At which biaxial strain in the (0001) plane does the strain normal to the plane of Al2O3 (R-3c) reach 1.1 %, within 0.1 %? Calculations with PET-OMat-S+D3(BJ) in UPET are used to find out. The available settings are limited to -2, -1, +1 and +2 %.

First up is +2 %, giving −1.0 %.

−1 % comes next, because the value is too low and a crystal that is stretched in a plane usually gets thinner across it. This run gives 0.5 %.

Using a straight line through the two latest runs, the estimate is about −2.2 %. The nearest setting available is −2 %. Result: 1.1 %.

This result is within tolerance, and the search is done.